The mean nearest-neighbour distance of Al4AsP3 (P-43m) should come to 2.3890 Å, within 0.0008 Å. I search over the biaxial strain in the (111) plane, with PBEsol in VASP 6.6.1. I can only run the calculation at -0.75, 0, +0.75 and +1.5 %.

At 0 % the result is 2.3845 Å. So far the result is too low. I know that stretching a crystal usually moves its atoms apart. That points to +1.5 %, and there I got 2.3895 Å. This is close enough to 2.3890 Å. The search ends after two runs.